This section identifies a crystal among 10 crystals that contain magnesium whose band gap equals 1.84 eV within 0.06 eV. Each candidate is calculated in turn with r2SCAN in GPAW. We list the formation energy of all candidates, taken from earlier calculations, in the table below.

| candidate | structure | formation energy (eV/atom) |
|---|---|---|
| MgZnCd2S4 | Cm | -1.059 |
| Mg2Ge2SeC2S | Fmm2 | -0.091 |
| MgZn2Se3 | Imm2 | -1.047 |
| Li2MgSnSe4 | Pc | -1.104 |
| MgAlInTe2S2 | C2 | -0.933 |
| Mg3CdTe2S2 | Cmm2 | -1.148 |
| MgAl2O4 | spinel | -3.223 |
| Mg3Zn3Te5S | P3m1 | -0.880 |
| MgB2C2 | Pnnm | -0.263 |
| Mg2Cu2SnSb | P-4m2 | -0.273 |

The choice of candidates follows a trend seen in earlier results for crystals that contain magnesium. In these, a higher formation energy usually comes with a smaller band gap.

Our first calculation, for MgAl2O4, gives 6.15 eV. The result lies above the target, which points to Mg3Zn3Te5S with its higher formation energy of -0.880 eV/atom. It yields 1.89 eV. This makes it the crystal sought, and the search stops here.